At which biaxial strain in the (001) plane does the mean nearest-neighbour distance of TeH2O3 (P1) reach 1.239 Å? A deviation of 0.001 Å is allowed. The runs use r2SCAN+D3(BJ) in VASP 6.6.1. The settings at which a calculation may be performed are restricted to -3.6, -2.4, -1.2 and 0 %.

A first calculation at 0 % gives 1.245 Å. So far the result was too high. It is known that stretching a crystal usually moves its atoms apart. That pointed to -2.4 % as the next setting. The run gave 1.234 Å. A straight line through the last two runs reaches the target at about -1.3 %. The nearest available setting is -1.2 %. It gives 1.239 Å. The target is met within the tolerance. That ends the search after three runs.